Finding the pressure that gave GeSn (zinc blende) a set maximum zone-centre phonon frequency without LO shift

Aim of this series: the pressure giving GeSn (zinc blende) a maximum zone-centre phonon frequency without LO shift of 250.43 cm⁻¹ within 1.00 cm⁻¹, found from runs with PET-OMat-S in UPET. Runs were possible only at 0, 1.5, 3, 4.5 and 6 GPa.

The series began at 3 GPa, with a result of 236.70 cm⁻¹. Too low. With only one point the direction was not known, so a second run followed at 0 GPa, giving 220.98 cm⁻¹. The last two results, joined by a straight line, put the target near 5.6 GPa. The next run was at 6 GPa, the closest available, and gave 249.73 cm⁻¹. This result was close enough to the target of 250.43 cm⁻¹, within the tolerance, and the search was finished.

The table below records every run, in the order in which it was carried out.

```json
[
  {"pressure (GPa)": 3, "max. phonon at Γ, no LO shift (cm⁻¹)": 236.70},
  {"pressure (GPa)": 0, "max. phonon at Γ, no LO shift (cm⁻¹)": 220.98},
  {"pressure (GPa)": 6, "max. phonon at Γ, no LO shift (cm⁻¹)": 249.73}
]
```